The goal is a lattice parameter c of 19.544 Å, within 0.020 Å, for HgPbSeS (R3m), and the setting we vary is the pressure. All runs use PBEsol in VASP. Because runs can only be done at 0, 1, 2 and 4 GPa, the question has to be settled at one of these settings.

At 0 GPa, the first calculation yields 19.764 Å. Our current value is too high. Physics points the way here: pressure usually shortens the lattice parameters. Following that, we moved to 1 GPa and obtained 19.650 Å. From a straight line through the previous two points, the target should lie at roughly 1.9 GPa. Running at the nearest setting, 2 GPa, gives 19.542 Å. That is close enough to the target of 19.544 Å, and no further runs are needed.